The task is to find a crystal with a maximum gap near the Fermi level of 1.702 eV among 14 phosphorus-doped crystals. A result within 0.100 eV counts. We run r2SCAN in VASP, one candidate at a time.

Each candidate's distance to the site's neighbours is known from earlier calculations. The table lists them.

<table>
<tr><th>candidate</th><th>crystal structure</th><th>defect</th><th>mean distance to neighbours (Å)</th></tr>
<tr><td>Zr3Si5C8</td><td>P-4</td><td>P-doped, cell of 32 atoms</td><td>1.877</td></tr>
<tr><td>NaNO2</td><td>Imm2</td><td>P-doped, cell of 32 atoms</td><td>1.564</td></tr>
<tr><td>Ca3GeO</td><td>Pm-3m</td><td>P-doped, cell of 40 atoms</td><td>2.549</td></tr>
<tr><td>Si5Ge9</td><td>R3m</td><td>P-doped, cell of 42 atoms</td><td>2.396</td></tr>
<tr><td>TiSi4C5</td><td>R3m</td><td>P-doped, cell of 40 atoms</td><td>1.842</td></tr>
<tr><td>MgZnSe2</td><td>P3m1</td><td>P-doped, cell of 36 atoms</td><td>2.386</td></tr>
<tr><td>ScInSe2</td><td>R3m</td><td>P-doped, cell of 28 atoms</td><td>2.677</td></tr>
<tr><td>Li2O</td><td>antifluorite</td><td>P-doped, cell of 48 atoms</td><td>2.271</td></tr>
<tr><td>Pb4SeS3</td><td>Pmmm</td><td>P-doped, cell of 32 atoms</td><td>2.926</td></tr>
<tr><td>Si5Ge7</td><td>R3</td><td>P-doped, cell of 24 atoms</td><td>2.383</td></tr>
<tr><td>CuAgS</td><td>Pnma</td><td>P-doped, cell of 24 atoms</td><td>2.331</td></tr>
<tr><td>GeO2</td><td>P4_12_12</td><td>P-doped, cell of 24 atoms</td><td>1.539</td></tr>
<tr><td>GaAs</td><td>wurtzite</td><td>P-doped, cell of 36 atoms</td><td>2.384</td></tr>
<tr><td>Al2Se3</td><td>R3</td><td>P-doped, cell of 40 atoms</td><td>2.407</td></tr>
</table>

Among phosphorus-doped crystals, a larger distance to the site's neighbours mostly goes with a smaller maximum gap near the Fermi level. This guides our choice.

Candidate one is P-doped Si5Ge7, with a result of 0.350 eV. Since the value is too low, a crystal with a smaller distance to the site's neighbours is chosen next. This is P-doped Zr3Si5C8, with 1.877 Å, and it gives 0.512 eV. To bring the value up, the next candidate has a smaller distance to the site's neighbours: P-doped GeO2 (1.539 Å). The result is 3.920 eV. From a straight line through the last two results, we expect the target near a distance to the site's neighbours of 1.759 Å. Among those left, P-doped TiSi4C5 is nearest, with 1.842 Å. There we get 1.671 eV. P-doped TiSi4C5 gives 1.671 eV. That meets the target of 1.702 eV. It took four runs.